**Finding a crystal with a given band gap among crystals that contain cadmium**

The task is to find, among 13 crystals that contain cadmium, a crystal whose band gap is 1.923 eV within 0.100 eV. We use mBJ in VASP and calculate one candidate after the other. The structures used here come from an earlier relaxation with PBEsol. The following table gives the known mean atomic mass for each candidate.

\begin{tabular}{lrr}
\hline
candidate & structure & mean atomic mass (u) \\
\hline
CdSnO3 & Pnma & 55.82 \\
In2CdO4 & spinel & 58.01 \\
Mg2Zn4CdSnO8 & P1 & 41.83 \\
Zn2CdSe2S & I-4m2 & 72.20 \\
CdSnSeS & R3m & 85.54 \\
Zn2CdP2 & P-42m & 61.02 \\
Zn3Cd5Se7S & R3m & 83.94 \\
Cd4TeSeS2 & Pm & 90.04 \\
Cd2TeSe & P3m1 & 107.85 \\
Rb2CdSeSO6 & R3m & 44.58 \\
CdHg2Se3 & Imm2 & 125.08 \\
MgZn2Cd3O6 & Cm & 49.02 \\
ZrTiCd2O6 & R3 & 45.99 \\
\hline
\end{tabular}

Earlier results for crystals that contain cadmium show that those with a higher mean atomic mass mostly have a smaller band gap. We use this to guide the choice. We start with CdHg2Se3. Its band gap is 0.638 eV. That is too low, so the next candidate should have a lower mean atomic mass: Cd2TeSe, with 107.85 u. It gives 1.410 eV. A linear estimate gives a mean atomic mass of about 96.40 u for the target. The nearest remaining candidate is Cd4TeSeS2 (90.04 u), which gives 1.586 eV. The last two results, joined by a straight line, point to a mean atomic mass of about 55.94 u. Among those left, CdSnO3 is closest at 55.82 u. It gives 2.729 eV. Fitting a straight line through the last two results, the target lies near a mean atomic mass of 79.95 u. So we try Zn3Cd5Se7S, with a mean atomic mass of 83.94 u, and obtain 1.964 eV. The result is within the tolerance, and this crystal is the one the search was after.